The strain along [100] under uniaxial stress needed for a target density in In2Ag9Au (Cmmm)

Goal: find the strain along [100] under uniaxial stress that brings the density of In2Ag9Au (Cmmm) to 11.068 g/cm³, give or take 0.006 g/cm³. Method: PBEsol, code: GPAW. The setup allows runs at -1.6, -0.8, 0, +0.8 and +1.6 % and at nothing in between.

Starting point: 0 %, which gives 11.117 g/cm³. Our last value was too high, and since stretching a crystal usually lowers its density, we know where to look next. The run at +0.8 % gives 11.089 g/cm³. Drawing a straight line through the last two points puts the target near +1.40 %. So we go to +1.6 %, which gives 11.068 g/cm³. That is within the tolerance, so the search ends here.